Here is how I searched 12 crystals of three elements for an effective electron mass of 0.9 mₑ, within 0.1 mₑ. The runs used PBE in FLEUR, one candidate at a time. The structures were relaxed with PBEsol before these calculations.

Earlier calculations give the band gap for each candidate:

| candidate | structure | band gap (eV) |
|---|---|---|
| AlInO3 | I4/mcm | 0.895 |
| CsRbCl2 | P4/mmm | 5.099 |
| SrIn2P2 | P6_3/mmc | 0.393 |
| ScAgS2 | R3m | 1.097 |
| NaCrS2 | R-3m | 0.999 |
| Li5BrCl4 | R-3m | 5.282 |
| ZnGeN2 | R-3m | 0.833 |
| Zr3Hf2O10 | C2/m | 3.492 |
| Zr2SN2 | P6_3/mmc | 0.608 |
| LiAg3Br4 | Pm-3m | 0.778 |
| Ba3Pb2O7 | I4/mmm | 0.413 |
| ScB3N4 | P-43m | 2.914 |

For crystals of three elements, earlier results show a clear trend. A larger band gap usually means a larger effective electron mass. So I picked candidates with that in mind. I started with ScAgS2, which gave 0.7 mₑ. Too low. Next was Zr3Hf2O10, with a larger band gap of 3.492 eV. The result was 0.9 mₑ. That matches 0.9 mₑ within the tolerance. This is the one. It took two runs.